Using CHGNet 0.3.0+D3(BJ) in the chgnet package, we calculate the change in volume per atom of 9 point defects in crystals that contain molybdenum, one at a time, until we find one at −0.733 % within 0.100 %. Earlier calculations provide the distance to the site's neighbours of every candidate, as listed here.

| candidate | crystal structure | defect | mean distance to neighbours (Å) |
|---|---|---|---|
| MoTeS | P-3m1 | 12.5% I, −0.8% biaxial strain in the (0001) plane | 2.7341 |
| WMo3S8 | Cm | Sc-doped, cell of 48 atoms | 2.5045 |
| WMo3Se8 | P-6m2 | Nb-doped, cell of 36 atoms | 2.5705 |
| WMo3Se3S5 | Pm | Re-doped, cell of 24 atoms | 2.4308 |
| MoS2 | P6_3/mmc | 25% Cu | 2.3439 |
| Mo2TeSeS2 | P3m1 | P-doped, cell of 24 atoms | 2.4242 |
| W3MoSeS7 | P3m1 | 14.3% Sb | 2.7923 |
| WMoSeS3 | P3m1 | 16.7% Cl | 2.5048 |
| WMoSe3S | P3m1 | Sb-doped, cell of 24 atoms | 2.7043 |

We can use what earlier results tell us about point defects in crystals that contain molybdenum. In these, the ones with a larger distance to the site's neighbours mostly also have a larger change in volume per atom, and this steers the search. The first candidate is P-doped Mo2TeSeS2, and its change in volume per atom comes out at −1.628 %. That is too low, so next we take a crystal with a larger distance to the site's neighbours: WMoSeS3 with 16.7% Cl, whose distance to the site's neighbours is 2.5048 Å. It gives 0.861 %. From a straight line through the previous two results, the target should sit at a distance to the site's neighbours near 2.4532 Å. The best match left is Re-doped WMo3Se3S5, whose distance to the site's neighbours is 2.4308 Å, and it gives −0.283 %. Here the search stops. If we follow the rule that guided it and take the results so far into account, the wanted crystal should have a distance to the site's neighbours no lower than 2.4242 Å and no higher than 2.4308 Å. No untried candidate lies in that interval. Our closest result was for Re-doped WMo3Se3S5, which gave −0.283 %.